For SrZrN2 (R-3m), a maximum zone-centre phonon frequency without LO shift of 623.46 cm⁻¹ is wanted, within 2.00 cm⁻¹. The biaxial strain in the (0001) plane that gives it is found from LDA calculations in GPAW 26.7.0. Only the settings -2.4, -1.6, -0.8 and 0 % are available for runs.

At −1.6 %, a first value of 619.98 cm⁻¹ is obtained.

This is too low. From one run, the direction is not known. So a second run is made at −2.4 %. It gives 628.56 cm⁻¹. No setting meets the tolerance. The target of 623.46 cm⁻¹ lies between the results of −2.4 % and −1.6 %, which are neighbours among the available settings. Neither result is close enough. The nearest is obtained with −1.6 %, at 619.98 cm⁻¹. A straight line between the two results reaches the target at about −1.92 %.